The biaxial strain in the (0001) plane at which Al3GaO6 (R3) reaches a given strain normal to the plane

At what biaxial strain in the (0001) plane does the strain normal to the plane of Al3GaO6 (R3) come to 0.4 %, within 0.1 %? This is answered by calculations with LDA, carried out in VASP. Calculations exist at -1.5, -0.75, +0.75 and +1.5 %. Settings in between were not run.

The first setting tried is +0.75 %, and the result is -0.4 %. At this point the value is too low. The search continues on the side given by the fact that a crystal that is stretched in a plane usually gets thinner across it, which leads to -1.5 % and a result of 0.9 %.

A linear estimate from the last two runs gives about -0.63 %. The next run is therefore at -0.75 %, the nearest available setting, and the result is 0.4 %. This meets the target of 0.4 % within the tolerance. The search took three runs in total.

The table below lists all of the runs described above, in the order in which they were made.

| strain (%) | normal strain (%) |
|---|---|
| 0.75 | -0.4 |
| -1.5 | 0.9 |
| -0.75 | 0.4 |